Our goal: tune the share of Ga replaced by Al until the mean nearest-neighbour distance of Ga2TeSe (P-6m2) comes to 2.477 Å, to within 0.003 Å. Each run is an LDA calculation done in GPAW. Keep in mind that runs are possible only at 0, 25, 50, 75 and 100 %, and at no other setting.

Starting at 25 %, we get 2.491 Å. The result is too high, and we need a second point to know which way to move. At 50 % we get 2.507 Å.

If we draw a straight line through the last two points, it hits the target near 3 %. So we run at 0 %, the closest available setting, and get 2.479 Å. That is within the tolerance of the target, so the search ends here.